**A search of crystals of space group Pm for a given density of states near the Fermi level**

The target is a density of states near the Fermi level of 0.262 states/eV per atom, within 0.020 states/eV per atom, among 10 crystals of space group Pm. Calculations with AM05 in VASP were done for one candidate at a time. Before these calculations, the structures were relaxed using a different method, PBE. The table below gives the mean atomic mass of every candidate, which was known beforehand.

| candidate | mean atomic mass (u) |
|---|---|
| NiPd2PtGe4 | 94.6 |
| MnCoTe2S2 | 72.2 |
| CoPtSiGe | 88.7 |
| Pt4Si3Ge | 117.2 |
| NiPtSiGe | 88.6 |
| PdPtSiGe | 100.6 |
| ZnCu3Se3S | 65.6 |
| TaNb3N4 | 64.5 |
| TaNb3P4 | 72.9 |
| PtIrSiGe | 122.0 |

The choice of candidates was guided by earlier results for crystals of space group Pm, in which a higher mean atomic mass is mostly accompanied by a lower density of states near the Fermi level.

The first candidate is TaNb3N4, and its density of states near the Fermi level comes out as 0.297 states/eV per atom. The value is above the target, so the next candidate has a higher mean atomic mass. This is ZnCu3Se3S (65.6 u), which gives 0.750 states/eV per atom. The rule of thumb does not work for ZnCu3Se3S, whose result moved away from the target. The mean atomic mass is evidently not the whole story, and the search goes on. Since the result is too high, I moved to Pt4Si3Ge, whose mean atomic mass is higher at 117.2 u, and this gives 0.245 states/eV per atom. This is close enough to 0.262 states/eV per atom to meet the tolerance, so this crystal is the one that was wanted.